# Matching a wanted mean nearest-neighbour distance within crystals of space group P3m1: a computational search

Using VASP 6.6.1 with PBEsol, we calculate the mean nearest-neighbour distance of 8 crystals of space group P3m1, one at a time, until one reaches 2.49 Å within 0.01 Å.

We list the known mean atomic mass for each candidate here.

```
candidate   mean atomic mass (u)
Si5Ge2Sn                      51
ZnHg3Se4                     123
MgHg2S3                       87
Zn3Hg3Se5S                   102
NbW3CN3                       87
Zn3CdSe4                      78
Zn3CdS4                       55
Zn3CdTe4                     102
```

Earlier results for crystals of space group P3m1 show that those with a higher mean atomic mass mostly have a larger mean nearest-neighbour distance, which guides our choice among them.

1. Our first calculation, for NbW3CN3, yields 2.18 Å.
2. Since the value falls short, we try ZnHg3Se4, whose mean atomic mass is higher at 123 u. It gives 2.58 Å.
3. The result is above the target. Next is Zn3Hg3Se5S, with a lower mean atomic mass of 102 u, giving 2.50 Å.

With this result the crystal meets the target of 2.49 Å, and we stop after three runs.